We want to know at which biaxial strain in the (001) plane the band gap of Sr2HfSnO6 (P4/m) comes to 3.24 eV, give or take 0.02 eV. The calculations were done with LDA in SIESTA. Keep in mind that we can run it at -1, 0, +1 and +2 %, and at no other setting.

At 0 %, the first calculation gave 3.35 eV.

That is too high, and from one run alone it isn't clear which way to go, so the second run was at -1 %. It gave 3.47 eV.

A straight line through the last two runs reaches the target at about +0.9 %. The nearest setting available is +1 %, which gave 3.23 eV.

This result is close enough to 3.24 eV, so no further runs are needed. The search took three runs in total.